We want the pressure at which Ca2TiVO6 (P4/mmm) has a lattice parameter a of 3.7776 Å, give or take 0.0020 Å. I used PBEsol in the unnamed plane-wave code to find it. Any run would have to use one of 0, 1.5, 3, 4.5 and 6 GPa.

Starting at 4.5 GPa, I got 3.7689 Å. The current value is too low. The relevant fact here is that pressure usually shortens the lattice parameters. Following it, the next setting is 3 GPa. That run gives 3.7778 Å.

This is close enough to 3.7776 Å. The search ends after two runs. For exactly 3.7776 Å, interpolation between the runs gives about 3.03 GPa.